This section seeks the biaxial strain in the (110) plane at which GaAs (zinc blende) attains a band gap of 0.73 eV, to within 0.02 eV, using r2SCAN as implemented in VASP. Calculations are available only at -1, 0, +1 and +2 %, so the answer can be given only in terms of these settings.

A first calculation at 0 % gives a value of 0.94 eV. This value is above the target, and to find out which way to proceed a second run is made at +1 %, which gives 0.74 eV. The result is thus within the tolerance, which concludes the search after two runs.